The question addressed is which biaxial strain in the (010) plane gives Mg7ZnO8 (P2/m) a density of 3.912 g/cm³ to within 0.020 g/cm³. The answer comes from a series of MACE-MPA-0+D3(BJ) calculations in MACE 0.3.16. No runs can be made between the listed settings, which are -3, -1.5, 0, +1.5 and +3 %.

A first calculation at 0 % yields 4.014 g/cm³.
The value obtained so far is too high. Because stretching a crystal usually lowers its density, the search moves to +3 %, which gives 3.833 g/cm³.
Drawing a straight line through the two most recent results puts the target near +1.7 %, so the next run uses the closest available setting, +1.5 %, and obtains 3.924 g/cm³.
The value is close enough to the target, and the workflow ends the search at this point.